Which of the crystals that contain magnesium has the wanted minimum direct gap

This entry searches 11 crystals that contain magnesium for one whose minimum direct gap is 5.1 eV to within 0.2 eV. Candidates are calculated one after another with PBE, using FLEUR MaX-R8.1. For each candidate, the table gives the mean atomic mass, which is known in advance.

```
candidate  structure  mean atomic mass (u)
Y2MgSe4        P-6m2                  74.0
MgSiO3           R3c                  20.1
KMgAs         P4/nmm                  46.1
MgSnP2         I-42d                  51.2
Mg2ZnS3         Immm                  35.0
MgPb3Se4        R-3m                 120.2
MgF2        fluorite                  20.8
MgCl2         rutile                  31.7
MgCr2O4     I4_1/amd                  27.5
MgZn2CdS4       P3m1                  49.5
MgZn3O4         P3m1                  35.6
```

Within crystals that contain magnesium, previous results suggest that a higher mean atomic mass usually comes with a smaller minimum direct gap, so the mean atomic mass serves as a guide. The crystal KMgAs comes first, and its minimum direct gap turns out to be 1.2 eV. Since the result lies below the target, the next candidate should have a lower mean atomic mass. The crystal MgSiO3, with 20.1 u, gives 5.1 eV. This result lies within the tolerance, and the crystal is the one sought.